The task is to find which of 9 crystals of space group Cm has an effective hole mass of 2.197 mₑ, within 0.060 mₑ. The effective hole mass is calculated for one candidate at a time, with r2SCAN in VASP.

Earlier calculations supply the band gap. The table gives it for every candidate.

| candidate | band gap (eV) |
|---|---|
| Tl3AsSeS2 | 1.271 |
| Cd2Pb3Te4Se | 0.306 |
| AlGa3SbAs3 | 0.801 |
| CaMg2CdS4 | 3.035 |
| SnPb5Se3S3 | 0.509 |
| Al5GaSbAs3P2 | 1.225 |
| Ta2O5 | 3.537 |
| Mg2ZnCdSeS3 | 2.606 |
| Cd6Te3SeS2 | 0.939 |

The candidates are crystals of space group Cm. For such crystals of space group Cm, earlier results link a larger band gap with a larger effective hole mass in most cases. The choice relies on this link. CaMg2CdS4 is calculated first. Its effective hole mass is 1.670 mₑ. The result is too low. Next comes Ta2O5, with a larger band gap of 3.537 eV. Its value is 2.231 mₑ. It matches the target of 2.197 mₑ. The search stops after two runs.